We look for the share of Ge replaced by Sn that gives SiGe3O8 (C2/m) a lattice parameter c of 4.6176 Å, within 0.0200 Å. Each run is a MACE-MPA-0+D3(BJ) calculation in MACE. You can run the calculation at 0, 33.3, 66.7 and 100 %, but at no other setting.

First we calculate at 0 %. This gives 4.3946 Å. The first run used the setting at one end of the range, and its value is too low. Only settings on one side are left. The next run uses 66.7 %. It gives 4.6248 Å.

We are close enough to 4.6176 Å now, so we stop. In total we made two runs. By interpolation between the runs, the value 4.6176 Å lies at about 64.6 %.